This search covers 11 crystals of two elements. The goal is a net spin moment per atom of 3.74 μB, within 0.20 μB. Each candidate is calculated in turn with PBEsol+U in VASP 6.6.1.

For reference, the table gives the mean nearest-neighbour distance of all candidates. The numbers are from earlier calculations.

| candidate | mean nearest-neighbour distance (Å) |
|---|---|
| NiO (rock salt) | 2.060 |
| MnO (R-3m) | 2.216 |
| NiO (R-3m) | 2.052 |
| ThGd (CsCl type) | 3.425 |
| CoO (R-3m) | 2.076 |
| MnS (R-3m) | 2.590 |
| AmO2 (fluorite) | 2.337 |
| MnO2 (P4_2nm) | 1.883 |
| MnAl (CsCl type) | 2.524 |
| GdCd (CsCl type) | 3.220 |
| LiGd (CsCl type) | 3.199 |

Earlier results for crystals of two elements show a trend. Those with a larger mean nearest-neighbour distance mostly have a larger net spin moment per atom. This trend guides the choice of candidates.

For MnS, the first candidate, the net spin moment per atom is 0.00 μB. The value is too low. The next crystal, GdCd, has a larger mean nearest-neighbour distance of 3.220 Å. The result is 3.87 μB. This matches the target of 3.74 μB within the tolerance. The search ends with this crystal.